**BN (wurtzite): reaching a target minimum direct gap by varying the thickness of a film with (11-20) faces**

Question: at which thickness of a film with (11-20) faces does the minimum direct gap of BN (wurtzite) reach 4.00 eV, within 0.08 eV? Calculations with PBE in Quantum ESPRESSO answer it. Runs are available only at 3.8, 6.4, 8.9 and 11.5 Å.

At 3.8 Å, the first run gives 2.72 eV.

The first run used the setting at the end of the range, and its value was too low. Only settings on one side remain. The next run uses 6.4 Å and gives 4.02 eV. This is within the tolerance. The search ends.